Which of 11 films with (110) faces that contain sulfur has an electron affinity of 4.4 eV, within 0.1 eV? The electron affinity is calculated with r2SCAN in VASP 6.6.1, one candidate at a time. Structures had been relaxed with PBE before these calculations.

Each candidate's band gap is already known from earlier calculations, as listed below.

| candidate | crystal structure | film | band gap (eV) |
|---|---|---|---|
| SnPb2S3(110) | I4/mmm | 11.9 Å | 1.4 |
| PbS(110) | rock salt | 4.2 Å | 2.1 |
| ZnS(110) | zinc blende | 9.6 Å | 2.8 |
| Cd5Te3S2(110) | – | 12 Å, S at the surface | 1.2 |
| Pb2SeS(110) | P4/mmm | 12.2 Å | 1.5 |
| CdBiS2Br(110) | C2/m | 7.8 Å | 2.3 |
| CuInS2(110) | I-42d | 9.9 Å | 0.8 |
| HfPtSe2S2(110) | Imm2 | 15.8 Å | 0.4 |
| Si5Te2S8(110) | – | 10 Å, Te at the surface | 1.9 |
| Si7Te2S12(110) | – | 14 Å, Te at the surface | 1.9 |
| AlCuS2(110) | I-42d | 9.4 Å | 1.7 |

Earlier results for films with (110) faces that contain sulfur show that those with a larger band gap mostly have a smaller electron affinity. This guides the choice of candidate.

ZnS(110) comes first. Its electron affinity is 3.5 eV. Too low. Next comes Si5Te2S8(110), with a smaller band gap of 1.9 eV. Result: 4.2 eV. By a straight line through the two latest results, the target lies near a band gap of 1.6 eV. AlCuS2(110), at 1.7 eV, is nearest and gives 4.0 eV. The result for AlCuS2(110) moved away from the target, against the rule of thumb. So the band gap is not all that counts. The search continues. Since the value is too low, Cd5Te3S2(110) is tried next for its smaller band gap of 1.2 eV. It gives 4.5 eV. This crystal meets the target of 4.4 eV, and the search ends after four runs.